At which biaxial strain in the (001) plane does the effective hole mass of Na2La2Si3O10 (I4/mmm) equal 1.284 mₑ, within 0.006 mₑ? r2SCAN calculations in the unnamed code are used to answer this. Runs are available at -2.4, -1.6, -0.8 and 0 % and at no intermediate or further settings.

The first run, at -1.6 %, gives 1.249 mₑ.

The result is too low. A second run at -2.4 % is needed to see the direction of the change and gives 1.163 mₑ.

The wrong direction was chosen in the last step, so the next setting is 0 %. It gives 1.284 mₑ.

This is within the tolerance, so the search ends after three runs.